## The biaxial strain in the (001) plane at which CsRbCl2 (P4/mmm) reaches a target band gap

The aim here is to find the biaxial strain in the (001) plane that gives CsRbCl2 (P4/mmm) a band gap of 4.776 eV within 0.010 eV. All calculations were done with PBE in VASP. Only -1, 0, +1 and +2 % can be used as settings.

At 0 %, the first calculation yields 4.885 eV. The value is too high. Since one run alone does not indicate the direction, I tried −1 % next and obtained 4.944 eV. A linear estimate from the last two points gives about +1.8 %, so I chose the nearest available setting, +2 %. This yields 4.673 eV. Drawing a straight line through the two most recent results puts the target at roughly +0.9 %. The nearest setting I can use is +1 %. It gives 4.779 eV. This meets the target: at +1 %, the value is 4.779 eV.